The task is to find, among 13 crystals that contain thallium, a crystal whose elastic constant C12 is 42.4 GPa. A deviation of 1.0 GPa is allowed. The calculations use PBE in CP2K 2026.2, one crystal after another. Start with what is known. Earlier calculations give the following formation energies for the candidates.

```
candidate	formation energy (eV/atom)
Ti3TlN (Pm-3m)	-0.7667
TlCd3 (R-3m)	0.0439
Tl3BrCl2 (P-6m2)	-1.0192
AlTlSb2 (P-4m2)	-0.0036
KTlI2 (P-3m1)	-1.1843
AlTlSeS (P4/mmm)	-0.2592
TlPbI3 (cubic perovskite)	-0.6847
Tl2ICl (P4/mmm)	-0.9172
MgTlH3 (cubic perovskite)	0.0820
CsTlBrCl (P4mm)	-1.5011
KTlCl2 (P-3m1)	-1.4930
GaTlAsP (R3m)	-0.0800
Tl3I2Br (P-6m2)	-0.8549
```

Among crystals that contain thallium, a higher formation energy mostly goes with a higher elastic constant C12. This is known from earlier results, and it guides our choice.

Start with Tl3I2Br. Its elastic constant C12 is 11.1 GPa.

The value is below the target. The next candidate should have a higher formation energy. We take AlTlSeS, whose formation energy is -0.2592 eV/atom. The result is 41.9 GPa.

This crystal meets the target of 42.4 GPa. We stop after two runs.